We want to find the share of S replaced by O at which Lu2S3 (R-3c) has a lattice parameter c of 17.6008 Å, to within 0.2000 Å, using r2SCAN in the unnamed code. The settings open to us are 0, 16.7, 83.3 and 100 %, and no runs are possible in between.

The search begins at 0 %, where the value is 18.1932 Å. Since the extreme setting we began with gave a value that was too high, the search could only proceed in one direction. Running 16.7 % next gave 17.6378 Å. The result is within the tolerance, which completes the search after two runs.